We look for the biaxial strain in the (111) plane that gives NaBr (rock salt) a band gap of 4.081 eV, within 0.002 eV. Each run is a PBE calculation in VASP 6.6.1. Runs were possible at a fixed set of settings only. These were -1.5, -0.75, 0, +0.75 and +1.5 %.

At −0.75 %, the calculation gives 4.087 eV.

That is too high. One run does not show which way to go, so we try +0.75 %. It gives 4.022 eV.

Somewhere between −0.75 % and +0.75 % is the right setting. We test 0 % and get 4.082 eV.

This is close enough to the target of 4.081 eV. The search stops after three runs.

Exactly 4.081 eV would lie near +0.012 %, if we interpolate between the runs.